For MgZnSe2 (P3m1), which biaxial strain in the (0001) plane brings the volume per atom to 25.42 Å³, give or take 0.05 Å³? We find out by running PBE in VASP. In this set of calculations, runs are possible at 0, +0.8, +1.6 and +2.4 % and nowhere in between.

A first run at 0 % comes out at 25.27 Å³.

So far the result is too low. We know that stretching a crystal usually gives it more volume. That points us to +1.6 %, and this run gives 25.78 Å³.

Going by a straight line through the two latest runs, the target sits at about +0.47 %. We run at +0.8 % and obtain 25.53 Å³.

The target of 25.42 Å³ lies between the results for 0 % and +0.8 %, but neither is within the tolerance. The closest is +0.8 %, with 25.53 Å³. A straight line between the two results would reach the target at about +0.46 %.